Using SCAN in VASP, we go through 9 films that contain sulfur one at a time, looking for an electron affinity of 3.14 eV within 0.10 eV. The structures used here had already been relaxed with PBE. For reference, these are the band gaps of the candidates from earlier calculations.

```
candidate,crystal structure,film,band gap (eV)
MgCdSeS(11-20),P3m1,8.4 Å,2.53
CsCSN(100),–,"8 Å, S at the surface",4.64
BeCd2Se2S(010),Imm2,12.3 Å,1.72
MgZnSeS(11-20),P3m1,4.1 Å,3.55
Cs2TeC2SN2(100),–,"8 Å, Te at the surface",4.09
CsGaS2(001),C2/c,13.8 Å,3.00
PbS(110),rock salt,8.5 Å,1.61
Si5S2O8(001),–,"9 Å, S at the surface",3.26
Pb2SeS(11-20),R-3m,10.8 Å,0.26
```

Earlier results for films that contain sulfur show that those with a larger band gap mostly have a smaller electron affinity. We use this to guide the choice.

We begin with Si5S2O8(001), which gives 4.12 eV. The value is too high. Going to a larger band gap, the next candidate is Cs2TeC2SN2(100) at 4.09 eV, giving 1.27 eV. Drawing a straight line through the two latest results, we expect the target near a band gap of 3.55 eV. We take MgZnSeS(11-20) (3.55 eV) and get 3.07 eV. This is the crystal we were looking for, found after three runs.